# Finding a target phonon-limited resistivity at 300 K among crystals of space group P4/mmm that contain tungsten

This section looks for a phonon-limited resistivity at 300 K of 25 μΩ cm, within 1 μΩ cm, among 15 crystals of space group P4/mmm that contain tungsten. We compute the phonon-limited resistivity at 300 K of each candidate separately, with r2SCAN in the unnamed code.

Earlier calculations give the Drude plasma energy of each candidate. The table lists these values.

```
candidate  Drude plasma energy (eV)
Ti2CuW                         4.72
Ti3Zn2W                        3.45
AlRh2W                         5.36
Ti2NiW                         4.89
TiAlW2                         4.93
TiTaW2                         7.94
V3W                            7.45
TaWSi4                         3.94
WMoSi4                         2.47
Ta2RuW                         4.13
NbWMo2                         7.56
TaW2Mo                         6.81
Ti2AlW                         4.12
TaW2Mo3                        7.00
CoW                            6.60
```

The choice follows a trend seen in earlier results for crystals of space group P4/mmm that contain tungsten. Those with a higher Drude plasma energy mostly have a lower phonon-limited resistivity at 300 K.

First comes CoW. Its result is 7 μΩ cm.

This lies below the target. We therefore try Ti3Zn2W, whose Drude plasma energy is lower, at 3.45 eV. Its result is 37 μΩ cm.

The last two results suggest, on a straight line, a Drude plasma energy of about 4.71 eV. So Ti2CuW comes next, with 4.72 eV. It gives 31 μΩ cm.

A linear estimate from the last two results points to a Drude plasma energy near 5.99 eV. The closest remaining candidate is AlRh2W (5.36 eV). Its result is 8 μΩ cm.

A straight line through the last two results puts the target at a Drude plasma energy of about 4.89 eV. Of the crystals left, Ti2NiW comes nearest, with 4.89 eV. It gives 25 μΩ cm.

This is the crystal that was looked for. The search took five runs.